This section determines the share of Hf replaced by Zr at which the bulk modulus of ScHf4AlN2 (P-6m2) reaches 133.1 GPa, within 0.6 GPa, using SevenNet-l3i5 calculations in SevenNet 0.13.0. Calculations are available only at the settings 25, 50, 75 and 100 %.

The opening run is made at 25 % and gives 127.2 GPa. The value from the first run, made at the end of the available range, is too low. The search accordingly moves to the settings that remain on one side, beginning with 75 %, which gives 133.2 GPa. With 133.2 GPa at 75 %, the target of 133.1 GPa is reached after two runs.